Search for a given entropy at 298 K among crystals of space group P-3m1 that contain cadmium

The target is an entropy at 298 K of 45.7 J/(K·mol of atoms), within 0.5 J/(K·mol of atoms), among 10 crystals of space group P-3m1 that contain cadmium. Each candidate is calculated in turn with PET-OMAD-S, using UPET.

The table lists the candidates with their known mean atomic masses.

| candidate | mean atomic mass (u) |
|---|---|
| Cd3Pd2 | 110 |
| Ca3Tl2Cd | 107 |
| SrCd2Sb2 | 111 |
| CdPb2Se3 | 127 |
| SrCd2As2 | 92 |
| Cd2SnS3 | 73 |
| Cd3TeSe2 | 104 |
| SrCd2P2 | 75 |
| CaCd2P2 | 65 |
| CdPb2Te3 | 152 |

Among crystals of space group P-3m1 that contain cadmium, a higher mean atomic mass has mostly gone with a higher entropy at 298 K in earlier results, and the search uses this to choose.

1. The first candidate is CdPb2Te3, with an entropy at 298 K of 54.1 J/(K·mol of atoms).
2. Too high a value calls for a lower mean atomic mass. The candidate SrCd2Sb2, with 111 u, is calculated next and gives 48.5 J/(K·mol of atoms).
3. A straight line through the last two results puts the target at a mean atomic mass of about 91 u. Of the remaining candidates, SrCd2As2 comes nearest (92 u) and gives 42.3 J/(K·mol of atoms).
4. Joining the two latest results by a straight line points to a mean atomic mass of roughly 102 u. Cd3TeSe2, with 104 u, is nearest among those left and yields 47.9 J/(K·mol of atoms).

No match was found. Judging by the results gathered and the rule used to steer the search, the expected mean atomic mass lies between 92 u and 104 u, but none of the candidates not yet tried falls within it. Of the crystals computed, Cd3TeSe2 came closest, at 47.9 J/(K·mol of atoms).